**Matching a wanted mean nearest-neighbour distance within a set of crystals that contain indium**

We now ask which of 12 crystals that contain indium has a mean nearest-neighbour distance of 2.615 Å, within 0.030 Å. The mean nearest-neighbour distance is calculated with rev-vdW-DF2 in CP2K 2026.2, one candidate at a time.

We already know the mean atomic mass of each crystal, and the table gives these values.

| candidate | mean atomic mass (u) |
|---|---|
| InAgAu2Sn4 (P2/m) | 136 |
| In2AsP (P-4m2) | 84 |
| In2PN (P-6m2) | 69 |
| LaIn3 (Cu3Au type) | 121 |
| Al3InP3N (Pmm2) | 38 |
| InSb (zinc blende) | 118 |
| Al3GaInSb5 (Cm) | 87 |
| Al2In2AsN3 (P3m1) | 50 |
| In2TeSe (P3m1) | 109 |
| AlIn4As5 (R3m) | 86 |
| ZnAlInSe4 (I-4) | 75 |
| In2AuSn2Sb (R3m) | 131 |

For crystals that contain indium, earlier results suggest a simple trend: the mean atomic mass and the mean nearest-neighbour distance tend to rise together, so a higher mean atomic mass mostly means a larger mean nearest-neighbour distance. We let this trend guide the search.

The first candidate is ZnAlInSe4, and its mean nearest-neighbour distance comes out as 2.470 Å.

Since the value is too low, the next candidate should have a higher mean atomic mass. We take Al3GaInSb5, with 87 u, which gives 2.708 Å.

From a linear estimate based on the last two runs, the target should lie at a mean atomic mass near 82 u. The closest candidate left is In2AsP, with 84 u. Its result is 2.613 Å.

With this, the target of 2.615 Å is met, and the search among the crystals ends.